**Searching crystals of three elements for a given longitudinal speed of sound**

The question is which of 12 crystals of three elements has a longitudinal speed of sound of 4.09 km/s, within 0.10 km/s. I calculated the longitudinal speed of sound with LDA in SIESTA, one candidate at a time. Earlier calculations give the following volume per atom for the candidates:

```
candidate	structure	volume per atom (Å³)
NiPtMo	Imm2	13.21
ZnSnAs2	I-42d	24.56
Cd4S3O	Pm-3m	17.51
SnSiO4	F-43m	22.39
HfPtGe	half-Heusler	18.57
SrPb3S4	Pm-3m	25.54
GaInSb2	P3m1	31.05
ZrPbN2	R-3m	14.34
HgCdSe2	P4/mmm	22.32
GaInAs2	R3m	25.04
ZrGeO4	Cmmm	11.02
Ti3Pb2S2	R-3m	19.81
```

What helps here is that, in earlier results for crystals of three elements, a larger volume per atom has mostly come with a lower longitudinal speed of sound. So the volume per atom can guide which one to check.

I started with HfPtGe, which gives 4.57 km/s.

That's too high, so next is a crystal with a larger volume per atom: Ti3Pb2S2, at 19.81 Å³. It gives 4.13 km/s.

It's within the tolerance, so this is the one. Total: two runs.